# Solving for biaxial strain in the (001) plane at a prescribed volume per atom of MgZnO2 (Pmn2_1)

We seek the biaxial strain in the (001) plane that brings the volume per atom of MgZnO2 (Pmn2_1) to 12.23 Å³, within 0.02 Å³, using PBE calculations in VASP. Given: calculations can be carried out at -0.8, 0, +0.8 and +1.6 % and at no intermediate or further setting.

Starting at 0 %: 12.28 Å³.

Result so far: too high. Known relation: stretching a crystal usually gives it more volume. Next setting accordingly: -0.8 %. Value: 12.17 Å³.

The available settings do not reach 12.23 Å³ within the tolerance. The bracketing neighbours are -0.8 % and 0 %, and the closer of the two is 0 %, with 12.28 Å³. Joining the two results by a straight line, the target corresponds to about -0.36 %.